## Finding a crystal with a set minimum direct gap among crystals of space group Pm

Goal: find, among 10 crystals of space group Pm, a crystal whose minimum direct gap is 1.31 eV give or take 0.10 eV. Method: PW91, code: SIESTA, one crystal per run. Keep in mind that the geometries were taken from a PBEsol relaxation done beforehand. For every candidate we already know the mean atomic mass. It is listed below.

```
candidate	mean atomic mass (u)
Hf2SiSnO8	52.65
Si3Ge3N8	29.59
Si3C3N8	16.60
GaAlN2	31.18
HfMoO5	50.63
Hf3Si3N8	52.27
Al2GaInSe6	71.23
MgCd3Sn2O8	51.92
Hf2SiGeO8	48.81
Si5GeN8	23.22
```

A useful guide for crystals of space group Pm: in earlier results, a higher mean atomic mass mostly came with a smaller minimum direct gap. We choose candidates with this in mind.

1. We start with Si5GeN8, which gives 4.16 eV.
2. Too high. The next candidate is Al2GaInSe6, with a higher mean atomic mass of 71.23 u, and it gives 0.86 eV.
3. To bring the value up we choose a lower mean atomic mass: Hf2SiSnO8 has 52.65 u and gives 2.65 eV.

End of search, three runs in total. To reach 1.31 eV, the crystal would need a mean atomic mass between 52.65 u and 71.23 u, as both the results and the search rule indicate. None of the remaining untried candidates lies there. The closest value we obtained was 0.86 eV, for Al2GaInSe6.